## On the choice of pressure that gives BaTi2PbO6 (P4/mmm) a desired volume per atom

This section follows a search for the pressure that gives BaTi2PbO6 (P4/mmm) a volume per atom of 12.03 Å³, within 0.04 Å³, the volume per atom being calculated with PBEsol in Quantum ESPRESSO 7.5. The calculations, however, can be carried out only at the settings 0, 5, 10 and 15 GPa, and the answer must therefore be sought among these values.

Starting at 0 GPa, one obtains 12.32 Å³. It is known that pressure lowers the volume per atom. With the current value too high, this fixes the side on which the search must continue, and the run with 5 GPa returned 12.01 Å³.

That is close enough to 12.03 Å³, so no further run is needed. An interpolation between the runs places the point of exactly 12.03 Å³ at about 4.68 GPa.